BeO (wurtzite): adjusting shear strain between [0001] and [11-20] to obtain a required band gap

The aim is to find the shear strain between [0001] and [11-20] at which BeO (wurtzite) attains a band gap of 7.463 eV (tolerance 0.005 eV). Calculations with TPSS in VASP 6.6.1 are used to answer this. The admissible settings are limited to 0, +1.12, +2.25 and +3.38 %.

A first calculation is made at +2.25 %, with the result 7.404 eV. This is too low. As a single run does not show which direction to take, a second run is made at 0 %. It gives 7.460 eV. This lies within the tolerance, and the search ends here.